We look among 15 crystals that contain oxygen for one with a shear modulus of 26 GPa, within 4 GPa. The candidates are calculated one after the other with r2SCAN, using the unnamed code.

The following table shows the volume per atom of the candidates, as found in earlier calculations.

\begin{tabular}{lrr}
\hline
candidate & structure & volume per atom (Å³) \\
\hline
ScAlO3 & R3c & 9.76 \\
K2TaVO6 & Fm-3m & 11.75 \\
ZnGeO3 & R-3 & 9.86 \\
LiTaNbAgO6 & R3 & 11.62 \\
RbClO3 & R3m & 17.32 \\
NbO2 & I4\_1/a & 11.76 \\
TiNiO3 & R-3 & 10.00 \\
SiO2 & P4\_2/mnm & 7.79 \\
Mg2BiSb3O12 & Cmm2 & 11.58 \\
Hf2GeSnO8 & Immm & 11.64 \\
NbInPb2O6 & Amm2 & 14.53 \\
Y2O3 & R-3c & 14.56 \\
ZnO & wurtzite & 11.81 \\
Y2AlGaO6 & R3 & 10.56 \\
WMoPb2O8 & I-4 & 15.01 \\
\hline
\end{tabular}

Since earlier results for crystals that contain oxygen show the shear modulus mostly to be lower when the volume per atom is larger, the candidates are chosen with this in mind.

First, NbO2 is calculated, giving 91 GPa.

As the result lies above the target, the next choice is WMoPb2O8, with a larger volume per atom of 15.01 Å³. It gives 26 GPa.

This crystal meets the requirement, and the search is complete.